The search concerns BaMg2P2 (P-3m1) and asks which biaxial strain in the (10-10) plane brings its volume per atom to 24.9 Å³, within 0.1 Å³. The answer is obtained from PBE calculations in GPAW. Calculations are available only at -1.2, 0, +1.2 and +2.4 %.

A first calculation at 0 % yields 25.4 Å³. So far the result is too high. It is known that stretching a crystal usually gives it more volume. The search therefore moves to −1.2 %, and the result there is 24.9 Å³. With this result inside the tolerance, the search is complete after two runs.